Our aim is a crystal with a volume per atom of 22.252 Å³, within 0.600 Å³, among 13 crystals that contain gallium. We calculate candidates one after the other with MACE-MPA-0+D3(BJ) in MACE 0.3.16.

Below, we list the mean atomic mass of each candidate, available before the search.

\begin{tabular}{lr}
\hline
candidate & mean atomic mass (u) \\
\hline
Ga5BN6 (R3) & 37 \\
GaIn3AsP3 (Ima2) & 73 \\
AlGa3In4As2P6 (Pm) & 64 \\
Al2Ga4Sb3P3 (P-4m2) & 66 \\
YAl2Ga4InN8 (Cm) & 41 \\
Al4GaInN6 (P3m1) & 31 \\
GaInN2 (P3m1) & 53 \\
Ga8Te2Se5S (Pm) & 77 \\
GaTe (P6\_3mc) & 99 \\
ScGa3O6 (R3) & 35 \\
GaInS3 (Cmc2\_1) & 56 \\
GaAs (wurtzite) & 72 \\
Al2Ga3InAs6 (Cm) & 69 \\
\hline
\end{tabular}

The search relies on earlier results for crystals that contain gallium, in which a higher mean atomic mass mostly comes with a larger volume per atom.

Our first calculation, for GaAs, yields a volume per atom of 22.943 Å³.

Too high. We therefore turn to Al2Ga3InAs6, whose mean atomic mass is lower at 69 u, and obtain 23.731 Å³.

Al2Ga3InAs6 does not follow the rule of thumb: its result moves away from the target. Other factors besides mean atomic mass play a part, and we keep searching. To bring the value down, we take AlGa3In4As2P6, a crystal with a lower mean atomic mass of 64 u. The result is 23.623 Å³.

The result is too high, so we move to a crystal with a lower mean atomic mass: GaInS3, with 56 u. It gives 21.976 Å³.

This is the crystal in question, and the search ends after four runs.